Among 13 crystals that contain aluminium, we seek one whose Young's modulus equals 240.6 GPa within 9.0 GPa, evaluating the candidates one after another with SevenNet-l3i5 in SevenNet 0.13.0. For each candidate, the volume per atom has already been calculated, and these values are collected in the following table.

| candidate | structure | volume per atom (Å³) |
|---|---|---|
| AlAgPtRu2 | I4mm | 15.060 |
| Al2In3As3P2 | Cm | 25.910 |
| AlIn4SbAs4 | Cm | 29.699 |
| AlGa2InO6 | Pm | 11.483 |
| TiAl2GaO6 | R3 | 9.608 |
| Al7Co3Ni2Pt2 | P2/m | 12.652 |
| TaAlPb2O6 | Pmm2 | 12.589 |
| Sc5Al2N7 | C2/m | 10.713 |
| Hf3Ta3Al6C10 | P-3m1 | 11.620 |
| NaAlS2 | P3m1 | 24.246 |
| AlCo6Mo | P-6m2 | 11.447 |
| Y3AlN4 | Pm | 15.847 |
| AlAgPtIr | P4mm | 15.488 |

The choice of candidates was guided by earlier results for crystals that contain aluminium, in which a larger volume per atom mostly came with a lower Young's modulus.

1. Starting with Hf3Ta3Al6C10, the calculated Young's modulus is 289.6 GPa.
2. To bring the result down, we choose a crystal with a larger volume per atom, AlAgPtRu2 at 15.060 Å³, which gives 99.8 GPa.
3. A linear estimate from the last two results places the target near a volume per atom of 12.508 Å³, so we take TaAlPb2O6, the closest remaining candidate at 12.589 Å³, which yields 239.9 GPa.

Its value matches the target of 240.6 GPa within the tolerance, so this crystal is the one the search was looking for.